Which of the crystals that contain magnesium reaches a given maximum zone-centre phonon frequency without LO shift

Among 12 crystals that contain magnesium, the search looks for one with a maximum zone-centre phonon frequency without LO shift of 591.5 cm⁻¹ (within 20.0 cm⁻¹). Each candidate is calculated separately with PBE in VASP.

Previous calculations provide the bulk modulus of each candidate. They are summarised in the table below.

```
candidate,structure,bulk modulus (GPa)
MgMnO2,P3m1,115.8
Ba2MgWO6,Fm-3m,121.6
LiMgCdPd,F-43m,66.4
BaMgSe2,R-3m,45.1
Mg2Cd2TeS3,P3m1,47.4
Mg4Te3Se,P3m1,36.0
MgTe,zinc blende,34.2
Mg2CdHgSe4,Pmm2,44.4
Mg3HgO4,Cmmm,138.6
Mg4ZnO5,Immm,154.8
Mg4SiSnO8,C2/m,143.7
MgIn2SbP,P6_3mc,43.0
```

For crystals that contain magnesium, the bulk modulus and the maximum zone-centre phonon frequency without LO shift have mostly risen together in earlier results. Those with a higher bulk modulus tend to have a higher maximum zone-centre phonon frequency without LO shift, and this guides the choice. The search starts with MgIn2SbP, whose maximum zone-centre phonon frequency without LO shift turns out to be 220.4 cm⁻¹. That is below the target. The next candidate therefore has a higher bulk modulus: Mg3HgO4, at 138.6 GPa, which gives 545.5 cm⁻¹. By a linear estimate from the last two results, the target corresponds to a bulk modulus near 152.1 GPa. The closest remaining candidate is Mg4ZnO5 (154.8 GPa), which yields 597.2 cm⁻¹. With this result the search is complete. It took three runs in total.